Using VASP 6.6.1 and r2SCAN, we look for the share of N replaced by As at which the calculated shear modulus of AlN (wurtzite) equals 43.9 GPa, allowing a deviation of 3.0 GPa. You are limited to the settings 0, 16.7, 66.7, 83.3 and 100 %, and no runs can be made at values in between.

Our first run is at 83.3 %, and it comes out at 50.5 GPa.

The value lies above the target. Since one run does not show the direction, we try 66.7 % next, which gives 59.6 GPa.

A straight line through the last two runs reaches the target at about 95 %. The nearest available setting is 100 %, and it gives 43.9 GPa.

At 100 % the result of 43.9 GPa lies within the tolerance, and after three runs the search is complete.

For reference, all of these runs are collected in the following table in the order they were made.

```
share replaced (%)  shear modulus (GPa)
83.3                               50.5
66.7                               59.6
100                                43.9
```